## Finding the pressure at which Si2SnO6 (C2) reaches a target lattice parameter b

For Si2SnO6 (C2), we searched for the pressure yielding a lattice parameter b of 4.692 Å within 0.020 Å, with each run calculated at the PBE level in CP2K 2026.2. Runs can be carried out only at 0, 1.5, 3 and 6 GPa, with no intermediate settings.

Starting at 0 GPa, we obtain 4.896 Å. With the current value too high, the choice of the next setting follows from the fact that pressure usually shortens the lattice parameters. Accordingly, 1.5 GPa is calculated next and yields 4.809 Å. From a straight line through the last two points, the target should lie at roughly 3.5 GPa. The run at 3 GPa, the nearest setting available, yields 4.736 Å. Moving in the same direction to 6 GPa, since the last step had not gone far enough, we find 4.634 Å. Between the neighbouring settings 3 GPa and 6 GPa, the result passes through the target of 4.692 Å, yet neither of them lies within the tolerance. The setting 3 GPa comes closest, giving 4.736 Å, and a straight line between the two results reaches the target at about 4.3 GPa.